For Sr2ZrHfO6 (Pmm2), the pressure giving a lattice parameter a of 4.0845 Å, within 0.0040 Å, was sought. The runs used PET-OMat-S in UPET 0.3.1. Runs were available for 0, 3, 6, 9 and 12 GPa, and only for these.

The first run, at 0 GPa, gave 4.1506 Å. The value so far was too high. Because pressure usually shortens the lattice parameters, the next run used 3 GPa, which gave 4.1256 Å. The straight line through the last two points crossed the target at about 7.9 GPa. At 9 GPa, the nearest setting, the result was 4.0830 Å. The result lay within the tolerance of the target, so no further runs were made.